**How the volume per atom of W3MoS8 (Pmm2) responds to biaxial strain in the (010) plane**

We seek the biaxial strain in the (010) plane for which the volume per atom of W3MoS8 (Pmm2) equals 17.36 Å³ within 0.05 Å³. The calculations are done with PBE+D3(BJ) using GPAW. Runs were possible only at the settings -3.6, -2.4, -1.2 and 0 %.

The starting point is −1.2 %. It gives 17.02 Å³.

The value obtained so far is too low. Since stretching a crystal usually gives it more volume, the search moves to 0 %. This run gives 17.37 Å³.

The result is within the tolerance. No further runs are needed.